The goal is a density of 4.556 g/cm³ for CsPbBrCl2 (P4/mmm), within 0.020 g/cm³, by adjusting the share of Cl replaced by I. The runs below were done with PBEsol in VASP. The set of settings is fixed at 0, 25, 50, 75 and 100 %, and runs outside that set are not possible.

The first calculation is at 100 % and yields 4.874 g/cm³. The first run used a setting at one end of the range, and its value came out too high. That leaves only the settings on one side, so the next run uses 75 %. It gives 4.781 g/cm³.

From a straight line through the two most recent results, the target should be at about 15 %. The run at 25 %, as close as possible to that, gives 4.546 g/cm³. That counts as a match for the target, and the search is finished after three runs.